Which of these 9 crystals of space group P-6m2 that contain arsenic has a density of states near the Fermi level of 0.491 states/eV per atom, within 0.030 states/eV per atom? Each candidate is calculated in turn, with PBEsol in GPAW 26.7.0. From earlier calculations, the volume per atom is known for every candidate. It is listed below.

| candidate | volume per atom (Å³) |
|---|---|
| Ba2CuAuAs2 | 25.81 |
| Be4CuAs3 | 14.41 |
| Mg4AuAs3 | 21.47 |
| Mg4AgAs3 | 21.89 |
| ZnCdAsCl | 24.09 |
| Ti6GaAs | 15.52 |
| Mg4CuAs3 | 21.05 |
| Fe2AsCl | 15.48 |
| Co2AsP | 12.46 |

In crystals of space group P-6m2 that contain arsenic, the density of states near the Fermi level is mostly lower where the volume per atom is larger. Earlier results show this, and we use it to choose. The first candidate is Ba2CuAuAs2. Its density of states near the Fermi level comes out at 0.137 states/eV per atom. The result is below the target. So the next pick is Mg4CuAs3, with a smaller volume per atom of 21.05 Å³. It gives 0.172 states/eV per atom. The value falls short. The choice moves to a smaller volume per atom: Ti6GaAs, at 15.52 Å³. It gives 0.898 states/eV per atom. After three runs, no crystal was found. The wanted crystal should have a volume per atom from 15.52 Å³ to 21.05 Å³. This follows from the results and from the rule that guided the search. None of the remaining candidates falls in that window. The nearest value came from Mg4CuAs3: 0.172 states/eV per atom.